The task is to find, among 10 crystals that contain sulfur, a crystal with a minimum direct gap of 0.562 eV give or take 0.090 eV. We work through the candidates one by one, using HSE06 in PySCF. For the geometry, we relied on structures that had already been relaxed with PBE.

We already know the mean atomic mass of all candidates, as the following table shows.

| candidate | structure | mean atomic mass (u) |
|---|---|---|
| Hg2PbSeS2 | P3m1 | 125 |
| LaCuSO | P4/nmm | 63 |
| GeSeS | Cc | 61 |
| ZnHgS2 | P3m1 | 83 |
| CdS | wurtzite | 72 |
| LaAgSO | P3m1 | 74 |
| Pb4TeSeS2 | P2/m | 137 |
| BaS | rock salt | 85 |
| BaS2 | C2/c | 67 |
| Zn2SeS | P-4m2 | 60 |

When choosing among crystals that contain sulfur, it helps that a higher mean atomic mass has mostly gone with a smaller minimum direct gap in earlier results for such crystals. We let this guide the search. First up is CdS. Its minimum direct gap is 1.865 eV. That is too high, so next we take a crystal with a higher mean atomic mass: Hg2PbSeS2, whose mean atomic mass is 125 u. It gives 0.716 eV. A linear estimate from the last two results suggests a mean atomic mass of roughly 132 u. Pb4TeSeS2, with 137 u, is the nearest candidate left, and its result is 0.614 eV. That makes this crystal the one we wanted, and the search is done.